Selecting from crystals of space group R3m by band gap

One candidate at a time, calculations with HSE03 in VASP 6.6.1 determine the band gap until one of 9 crystals of space group R3m gives 1.2 eV within 0.1 eV. The calculations use crystal structures relaxed beforehand with another method, PBE+D3(BJ).

Each candidate comes with a known mean atomic mass, given below.

```
candidate  mean atomic mass (u)
GaInSeS                    73.9
BiSbTe2Se                 133.0
Al2SeS                     41.2
In2TeSe                   109.1
AlSbTeSe2                  86.9
NiICl                      73.7
Al2TeSe                    65.1
MoAsF                      63.3
Ga2TeSe                    86.5
```

The search relies on a trend from earlier results for crystals of space group R3m: where the mean atomic mass is higher, the band gap is mostly smaller. Al2SeS comes first and gives 1.8 eV. Since the value lies above the target, the search picks Al2TeSe, whose mean atomic mass of 65.1 u is higher. It gives 1.4 eV. By a linear estimate, the target corresponds to a mean atomic mass of about 77.0 u. Of the candidates left, GaInSeS with 73.9 u comes closest and returns 1.1 eV. The search ends here, after three runs, with this crystal as the answer.